Biaxial strain in the (110) plane as a route to a target longitudinal speed of sound in Al2Os (I4/mmm)

At which biaxial strain in the (110) plane does the longitudinal speed of sound of Al2Os (I4/mmm) reach 6.32 km/s, within 0.01 km/s? Calculations with PBEsol in Quantum ESPRESSO answer this. Runs could be performed at -1, -0.5, 0, +0.5 and +1 % and at no other settings.

At 0 %, the first run yields 6.39 km/s. This is too high, and one run does not show which way to go, so a second run is made at +1 %. It gives 6.25 km/s. A straight line through the last two runs reaches the target at about +0.50 %. The nearest available setting is +0.5 %, which gives 6.32 km/s. The result falls within the tolerance, which concluded the search.